We ask which of 11 phosphorus-doped crystals has a change in volume per atom of -2.14 %, within 0.20 %. The change in volume per atom is calculated with PBEsol in the unnamed code, one candidate at a time.

For each candidate, the table below lists the distance to the site's neighbours obtained in earlier calculations.

```
candidate,crystal structure,defect,mean distance to neighbours (Å)
HfTa2C3,I4/mmm,"P-doped, cell of 30 atoms",2.40
MgSe,R3m,"P-doped, cell of 24 atoms",2.54
PbO2,Pa-3,"P-doped, cell of 24 atoms",2.23
Mg2Zn2HgSe5,I-4m2,"P-doped, cell of 50 atoms",2.45
GaTe,rock salt,"P-doped, cell of 32 atoms",2.62
TiS2,Fd-3m,"P-doped, cell of 48 atoms",2.44
InCuO2,R-3m,"P-doped, cell of 28 atoms",2.02
Ti3AlC,Pm-3m,"P-doped, cell of 35 atoms",2.25
Cd5HgSe5S,R3,"P-doped, cell of 48 atoms",2.48
VMoN2,P-3m1,"P-doped, cell of 36 atoms",2.25
PaSO,half-Heusler,"P-doped, cell of 24 atoms",2.60
```

For phosphorus-doped crystals, earlier results indicate that the change in volume per atom is mostly smaller where the distance to the site's neighbours is larger. This relation helps in choosing which candidate to try.

Starting with P-doped Cd5HgSe5S, we obtain a change in volume per atom of -0.61 %.

This is too high, so a crystal with a larger distance to the site's neighbours is chosen next: P-doped PaSO, with a distance to the site's neighbours of 2.60 Å. It gives 0.39 %.

Contrary to the expected tendency, P-doped PaSO lies further from the target. The distance to the site's neighbours alone does not decide the outcome, and we continue. As the value is too high, the next candidate should have a larger distance to the site's neighbours. For P-doped GaTe, with 2.62 Å, the calculation gives -2.22 %.

This crystal is therefore the one being looked for, and the search stops.